Which of 11 crystals that contain oxygen has a mean nearest-neighbour distance of 2.0009 Å, within 0.0200 Å? The mean nearest-neighbour distance is calculated with PBE in VASP 6.6.1 for one candidate at a time. The mean atomic mass of each candidate is already known:

```json
[
  {"candidate": "Y2Si2O7", "structure": "C2/m", "mean atomic mass (u)": 31},
  {"candidate": "YAgO2", "structure": "P-6m2", "mean atomic mass (u)": 57},
  {"candidate": "SrTa2PbO6", "structure": "P4/mmm", "mean atomic mass (u)": 75},
  {"candidate": "KTa2AgO6", "structure": "P4/mmm", "mean atomic mass (u)": 60},
  {"candidate": "CsLiMoO4", "structure": "I-4", "mean atomic mass (u)": 43},
  {"candidate": "Cd2SeSO8", "structure": "Amm2", "mean atomic mass (u)": 39},
  {"candidate": "HfNbSi2O8", "structure": "P-4m2", "mean atomic mass (u)": 38},
  {"candidate": "GeSn3O8", "structure": "Cmmm", "mean atomic mass (u)": 46},
  {"candidate": "Si2SnO6", "structure": "C2/c", "mean atomic mass (u)": 30},
  {"candidate": "Hf3TiO8", "structure": "Immm", "mean atomic mass (u)": 59},
  {"candidate": "MgNiO2", "structure": "P-3m1", "mean atomic mass (u)": 29}
]
```

The choice relies on earlier results for crystals that contain oxygen: where the mean atomic mass is higher, the mean nearest-neighbour distance is mostly larger.

The search begins with KTa2AgO6, which gives 2.1687 Å.

Above target. GeSn3O8, whose mean atomic mass is lower at 46 u, gives 1.9963 Å.

This crystal matches the target of 2.0009 Å. The search ends after two runs.